Search over 11 sheets that contain chlorine for an electron affinity of 1.63 eV, within 0.08 eV. Method: PBE0@PBE. Program: GPAW. One candidate per run. Before these calculations, all structures had been relaxed with PBE+D3(BJ).

The table below gives the band gap of every candidate. These values come from earlier calculations.

| candidate | form | band gap (eV) |
|---|---|---|
| AlGaCl6 | 2 layers | 6.03 |
| AlCl3 | 2 layers | 7.58 |
| MgZnCl4 | 2 layers | 6.79 |
| CdBiClO2 | single layer | 5.02 |
| LiBiBr2Cl2 | 3 layers | 4.20 |
| ZnCdCl4 | 3 layers | 5.96 |
| CdCl2 | 3 layers | 5.72 |
| NbS2Cl2 | 2 layers | 3.13 |
| GaTeCl | single layer | 3.78 |
| HfNCl | 2 layers | 4.03 |
| MgCl2 | 4 layers | 7.83 |

For sheets that contain chlorine, earlier results indicate that the electron affinity is mostly smaller where the band gap is larger. The search uses this to decide which candidate to try.

1. The first candidate is HfNCl. Its electron affinity is 3.17 eV.
2. Above the target. A larger band gap is needed, so AlCl3 comes next, with 7.58 eV. Its result is 1.64 eV.

This is the one that was looked for, with the target of 1.63 eV met.